Finding the pressure that gives Li2TaNbO6 (R-3) a wanted band gap

At which pressure does the band gap of Li2TaNbO6 (R-3) reach 2.877 eV, within 0.008 eV? We answer this with PBE calculations in VASP. Only the settings 0, 2, 4 and 8 GPa are available for runs.

The first run, at 0 GPa, gives 2.792 eV.

The first result, taken at an end of the range, was too low. That leaves settings on one side only, so we go on with 2 GPa, which yields 2.834 eV.

Draw a straight line through the last two results: it hits the target near 4.0 GPa. The nearest setting we can use is 4 GPa, and it gives 2.875 eV.

That is close enough to 2.877 eV, so we stop.